Strain along [001] under uniaxial stress as a route to a target density in GaAs (zinc blende)

Which strain along [001] under uniaxial stress gives GaAs (zinc blende) a density of 5.401 g/cm³, within 0.004 g/cm³, is determined here by calculations with PET-OMAD-S+D3(BJ) in UPET. Runs could be performed at -1.5, 0, +1.5 and +3 % and at no other settings.

The search begins at 0 %, which gives 5.459 g/cm³. The value so far was too high. Since stretching a crystal usually lowers its density, the next run moved to +1.5 %, which gave 5.431 g/cm³. By a linear estimate from the last two runs, the target lies at about +3.1 %. At +3 %, the nearest setting available, the value is 5.403 g/cm³. At +3 %, with 5.403 g/cm³, the target of 5.401 g/cm³ is met.